Sought is the crystal among 12 crystals of four elements with a density of states at the Fermi level of 0.48 states/eV per atom, within 0.02 states/eV per atom. The density of states at the Fermi level is calculated one candidate at a time with r2SCAN+rVV10 in VASP 6.6.1. The calculations were based on structures previously relaxed with PBEsol.

The following table gives the mean atomic mass of each candidate, known in advance.

| candidate | structure | mean atomic mass (u) |
|---|---|---|
| LaFe2BiO6 | R3 | 55.56 |
| InTlAsBr | Fmmm | 118.51 |
| VPb2BiO6 | P4/mmm | 77.03 |
| TaPb2BiO6 | P4/mmm | 90.03 |
| TiFe2BiO6 | R3 | 46.45 |
| Ti4Al2CN | P-3m1 | 33.93 |
| InTlSbN | P3m1 | 113.74 |
| GaInSbN | P3m1 | 80.08 |
| AlFe2BiO6 | R3 | 44.36 |
| ScFe2BiO6 | R3 | 46.16 |
| NbPb2BiO6 | P4/mmm | 81.23 |
| InBSbN | P3m1 | 65.35 |

Among crystals of four elements, a higher mean atomic mass has mostly been found together with a lower density of states at the Fermi level in earlier calculations, and the search is guided accordingly.

1. For TaPb2BiO6, the first candidate, the density of states at the Fermi level comes out as 0.17 states/eV per atom.
2. This is too low, so a crystal with a lower mean atomic mass is taken next: TiFe2BiO6, with 46.45 u. It gives 0.53 states/eV per atom.
3. A linear estimate from the last two results places the target near a mean atomic mass of 52.50 u. The closest remaining candidate, LaFe2BiO6 at 55.56 u, yields 0.48 states/eV per atom.

This matches 0.48 states/eV per atom within the tolerance, so the search is concluded with this crystal.